The search concerned Zr3HfC3N (R3m): at which biaxial strain in the (11-20) plane would its mean nearest-neighbour distance be 2.3129 Å, within 0.0009 Å? It was carried out with PET-OMat-S in UPET. Calculations could be performed at -0.8, 0, +0.8 and +1.6 %, and at these settings alone.

The search began at +1.6 %, where the value came out at 2.3149 Å.

So far the result had been too high. It is known that stretching a crystal usually moves its atoms apart. The search therefore moved to +0.8 %, and this gave 2.3104 Å.

Neither of the neighbouring settings +0.8 % and +1.6 % gave a result within the tolerance, although the target of 2.3129 Å lay between them. Of the two, +1.6 % was closer, with 2.3149 Å. By a straight line between the results, the target corresponded to about +1.24 %.